A target band gap among crystals of space group Cm

Out of 12 crystals of space group Cm, one with a band gap of 1.86 eV is sought, within 0.07 eV. Each candidate is calculated in turn with HSE06@PBE in GPAW. Relaxation of the structures was done earlier, using r2SCAN. For each candidate, the mean atomic mass is already available:

```
candidate,mean atomic mass (u)
Cd6SeS5,76.1
BaSrHN,60.0
Mg2ZnCd2O5,41.9
Al2In2BP5,44.9
Al3GaIn2Sb2As4,77.0
Zr3Hf3N4O6,60.1
AlGaInP3,50.7
Cd5HgTe6,127.4
Zn4TeSe2S,72.4
Cd4TeSe2S,95.9
Zn2Cd3Se2S3,72.2
Al5InP6,36.3
```

Previous results for crystals of space group Cm suggest a link: a higher mean atomic mass mostly comes with a smaller band gap. The choice of candidates follows this.

The first calculation, for Cd5HgTe6, gives 1.08 eV. That is too low, so the next candidate has a lower mean atomic mass: Cd4TeSe2S, with 95.9 u. It gives 1.06 eV. This is against the rule of thumb: Cd4TeSe2S lies further from the target. Other factors besides the mean atomic mass matter. The search continues. Since the value is too low, Zn4TeSe2S is chosen next for its lower mean atomic mass, 72.4 u. It gives 1.77 eV. A straight line through the last two results reaches the target at a mean atomic mass near 69.4 u. Next is Zn2Cd3Se2S3, closest at 72.2 u, which gives 1.89 eV. That settles it: this is the crystal that was looked for.